The aim is to identify, among 9 crystals that contain rubidium, one whose minimum direct gap equals 2.49 eV within 0.20 eV. Each candidate is calculated separately in VASP using PBEsol. For all candidates, the mean atomic mass is available in advance, as shown below.

| candidate | mean atomic mass (u) |
|---|---|
| RbYTiO4 (I4mm) | 40.9 |
| RbLiGe2 (Imm2) | 59.4 |
| RbNaMgF4 (P4/mmm) | 29.8 |
| CsRbSn2Pb2O7 (P3) | 75.6 |
| CsRbNaYCl6 (F-43m) | 54.3 |
| Rb2Cu2TeSe (P4mm) | 84.1 |
| RbO3F (R3m) | 30.5 |
| RbBiTe2 (P6_3/mmc) | 137.4 |
| Rb2NiF6 (Fm-3m) | 38.2 |

For crystals that contain rubidium, previous results show a tendency for the minimum direct gap to be smaller where the mean atomic mass is higher. This is used to guide the search.

The first candidate is RbBiTe2, whose minimum direct gap comes out as 1.27 eV. This lies below the target. With its lower mean atomic mass of 84.1 u, Rb2Cu2TeSe is calculated next and gives 0.35 eV. The result for Rb2Cu2TeSe runs against the expected trend, moving away from the target. The mean atomic mass therefore offers only partial guidance, and the search continues. With the value too low, RbYTiO4 is chosen next for its lower mean atomic mass of 40.9 u. The calculation returns 2.58 eV. This lies within the tolerance around the target of 2.49 eV, so this crystal is the one sought. The search required three runs.